Calculations with PET-MAD-S 1.6 in UPET are used to find the pressure at which the density of BaMoO3 (cubic perovskite) equals 7.30 g/cm³ within 0.04 g/cm³. The choice is limited to 0, 5, 10, 15 and 20 GPa, since calculations are possible at these settings and at no others.

Starting at 0 GPa, the result is 7.08 g/cm³.

It is known that pressure raises the density. Because the current value is too low, the next run used 5 GPa and obtained 7.29 g/cm³.

That result is within the tolerance, and the search stops after two runs.